A crystal with the wanted effective electron mass among crystals of four elements

Goal: among 13 crystals of four elements, find one with an effective electron mass of 0.772 mₑ (tolerance 0.050 mₑ). Each candidate is calculated separately in VASP at the SCAN level. All calculations start from structures relaxed with PBE.

Known minimum direct gap values for the candidates, from earlier calculations:

```
candidate	minimum direct gap (eV)
Mg2Hg3Te4S (Cm)	0.298
Mg2SiSnN4 (I-4)	2.735
Ca2ZrHfO6 (P4mm)	4.391
Au2AsPO8 (C2)	2.215
BeCd2HgS4 (Pm)	1.294
BeCd2HgSe4 (Pm)	0.738
NaZr2HO5 (Cm)	3.626
Ge4SnTe4S (R3m)	0.706
LaLu2YO6 (Pm)	3.989
HfSiN2O (Cm)	3.453
LaHf2AgO6 (P4/mmm)	2.183
YScAlN3 (C2/m)	1.570
BaHf2SnO6 (P4/mmm)	3.483
```

For crystals of four elements, earlier results link a larger minimum direct gap with a larger effective electron mass in most cases. Candidates are picked with this in mind. The first calculation, for Mg2SiSnN4, gives 0.264 mₑ. To bring the value up, NaZr2HO5 is chosen (minimum direct gap 3.626 eV, larger). Result: 1.393 mₑ. By a straight-line estimate the target lies at a minimum direct gap of about 3.136 eV. Next is HfSiN2O (3.453 eV), the closest left: 0.949 mₑ. After three runs, still no crystal found. Target: 0.772 mₑ. Going by the results and the search rule, the minimum direct gap of the wanted crystal should lie between 2.735 eV and 3.453 eV. None of the remaining candidates lies there. The nearest result was that of HfSiN2O, 0.949 mₑ.